We look for the thickness of a film with (001) faces at which Co3Ni2Pt (I4_1/amd) has a density of states near the Fermi level of 1.64 states/eV per atom. A result within 0.02 states/eV per atom of this counts as a match. All runs use PBEsol in VASP. The settings available to us are limited to 5.3, 10.5, 15.8 and 21 Å, so the search has to stay within these values.

The search starts at 21 Å, where the result is 1.22 states/eV per atom. A value that is too low at an extreme setting narrows the search a good deal: only the settings on one side are left. Following this, we move on to 10.5 Å. The calculation gives 1.31 states/eV per atom. The value moved toward the target without reaching it. The next run goes further, to 5.3 Å, and gives 1.63 states/eV per atom. This is within the tolerance, so we stop. In total the search needed three runs.